Task: among 11 crystals of space group P6_3/mmc, locate one whose bulk modulus lies within 10 GPa of 48 GPa. Each candidate gets its own PBEsol calculation in the unnamed code.

For each candidate, the volume per atom is already known from earlier calculations. The table collects these values.

```json
[
  {"candidate": "Ag", "volume per atom (Å³)": 16.7},
  {"candidate": "Ti2GeC", "volume per atom (Å³)": 13.0},
  {"candidate": "Rh", "volume per atom (Å³)": 13.5},
  {"candidate": "Pb", "volume per atom (Å³)": 29.9},
  {"candidate": "Co", "volume per atom (Å³)": 10.4},
  {"candidate": "Li2O2", "volume per atom (Å³)": 8.0},
  {"candidate": "Ge", "volume per atom (Å³)": 22.8},
  {"candidate": "In2Bi", "volume per atom (Å³)": 27.8},
  {"candidate": "VIr3", "volume per atom (Å³)": 13.6},
  {"candidate": "Zr2InN", "volume per atom (Å³)": 17.0},
  {"candidate": "Nb2AlC", "volume per atom (Å³)": 14.3}
]
```

The choice follows a trend from earlier results: in crystals of space group P6_3/mmc, the volume per atom and bulk modulus mostly move in opposite directions, so a larger volume per atom points to a lower bulk modulus.

We begin the search at Nb2AlC, which yields 183 GPa.

Too high. We pick Ge with a larger volume per atom of 22.8 Å³ and obtain 68 GPa.

Above target, so a larger volume per atom is next: In2Bi (27.8 Å³) gives 46 GPa.

The result meets the target of 48 GPa, so this crystal is the answer.